Reaching a target band gap in SiO2 (rutile) by varying the biaxial strain in the (001) plane

Which biaxial strain in the (001) plane gives SiO2 (rutile) a band gap of 5.07 eV, within 0.02 eV? We find out by calculation with PBEsol in VASP. Only the settings -0.8, 0, +0.8 and +1.6 % are open to us.

The first run, at 0 %, gives 5.32 eV. We are above the target. To learn the direction, a second run is needed. At +1.6 % it gives 5.06 eV. The target is reached at +1.6 %, with 5.06 eV. This took two runs.